The aim is to find the biaxial strain in the (001) plane at which WO3 (ReO3 type) has a mean nearest-neighbour distance of 1.9113 Å to within 0.0010 Å, using PET-OMAD-S in UPET. The settings open to us are limited to -1, -0.5, 0, +0.5 and +1 %.

A first calculation at -1 % yields 1.8894 Å.

The current value is too low. As stretching a crystal usually moves its atoms apart, 0 % is the sensible next step, and it gives 1.9030 Å.

Linearly, the target should lie near +0.61 %. The closest setting available is +0.5 %, and it gives 1.9071 Å.

From the last two runs, a linear estimate gives roughly +1.01 %. The run at +1 %, the closest available, yields 1.9112 Å.

That meets the tolerance, and the search finishes after four runs.